### Screening crystals of three elements for a target band gap

Question: which of 11 crystals of three elements has a band gap of 1.41 eV, within 0.20 eV? The band gap is calculated for one candidate at a time with HSEsol in the unnamed plane-wave code. Before these calculations, each structure was relaxed with PBEsol. Known in advance for all candidates: the mean atomic mass.

| candidate | structure | mean atomic mass (u) |
|---|---|---|
| CrMo3N4 | P-3m1 | 49.5 |
| GdNbO4 | I4_1/a | 52.4 |
| MgSiN2 | P3m1 | 20.1 |
| TiV3O6 | R3 | 29.7 |
| NaCrF4 | Cmmm | 25.2 |
| HfWO5 | I4mm | 63.2 |
| Sc3AlN4 | P-6m2 | 27.2 |
| Mg3Zn2O5 | I4/mmm | 28.4 |
| ScBO3 | R-3c | 20.8 |
| ZrHfSe4 | R-3m | 97.6 |
| BaMn2In2 | I4/mmm | 95.4 |

For crystals of three elements, mean atomic mass and band gap have mostly moved in opposite directions in earlier results: a higher mean atomic mass, a smaller band gap. Candidates are picked accordingly.

The first candidate, Mg3Zn2O5, gives 3.99 eV.

Since the value is above the target, HfWO5 follows, with its higher mean atomic mass of 63.2 u. It gives 2.89 eV.

A higher mean atomic mass should lower the result. Candidate BaMn2In2 (95.4 u) gives 0.00 eV.

No crystal found. The results and the search rule place the mean atomic mass of the wanted crystal between 63.2 u and 95.4 u. None of the remaining untried candidates lies in that interval. Nearest value: 0.00 eV, for BaMn2In2.